The task is to find the strain along [11-20] under uniaxial stress that puts the density of HfTe2 (CdI2 type) at 7.89 g/cm³, with a tolerance of 0.01 g/cm³. We calculate with r2SCAN+D3(BJ), using VASP. The available settings are -1.6, -0.8, 0, +0.8 and +1.6 %. There are no runs at any other setting.

The first run is at 0 % and gives 7.82 g/cm³.

The value so far is too low. Since stretching a crystal usually lowers its density, the next setting to try is −0.8 %, on the side that this points to. It gives 7.86 g/cm³.

On a straight line through the last two results, the target sits at about −1.40 %. At −1.6 %, the nearest setting, we get 7.90 g/cm³.

That is close enough to 7.89 g/cm³, within the tolerance, so the search ends after three runs.